The goal is a mean nearest-neighbour distance of 2.0657 Å for SnO2 (rutile), give or take 0.0005 Å. The question is what biaxial strain in the (100) plane gets there. We use PBEsol calculations in VASP 6.6.1 to find out. Runs were possible at a fixed set of settings only. These were -2.25, -1.5, -0.75 and 0 %.

The search begins at 0 %, with a result of 2.0673 Å.

The search tries -1.5 % next and gets 2.0595 Å. The reason for this choice is simple. The value was too high, and stretching a crystal usually moves its atoms apart.

The target lies between the results at -1.5 % and 0 %. So we try -0.75 %, which lies in between. It gives 2.0660 Å.

This is close enough to the target of 2.0657 Å. The search stops after three runs.